The lattice parameter a of AlGa4Sb5 (Imm2) should come to 4.1386 Å (tolerance 0.0200 Å). The share of Sb replaced by As is varied, and each setting is calculated with PBE in GPAW. Calculations are limited to 0, 40, 60, 80 and 100 %.

First run at 40 %: 4.2743 Å. The value is above the target. To learn the direction, 0 % is tried next and gives 4.3990 Å.

On a linear estimate the target lies at about 84 %. The closest setting that can be run is 80 %: 4.1422 Å. That is within the tolerance of the target, so the search stops here.